At what shear strain between [110] and [001] does BN (zinc blende) reach a minimum direct gap of 9.18 eV, to within 0.02 eV? To find out, we run r2SCAN calculations in the unnamed plane-wave code at several settings. You can choose from 0, +0.75, +1.5 and +2.25 %. Other settings cannot be run.

To begin, we calculate at 0 %. The result is 9.59 eV. With the first run at the end of the range already too high, every remaining candidate lies on one side. The workflow picks +0.75 % and obtains 9.46 eV. A straight line through the last two runs reaches the target at about +2.37 %. The nearest available setting is +2.25 %, which gives 9.17 eV. This meets the target within the tolerance. The search took three runs in total.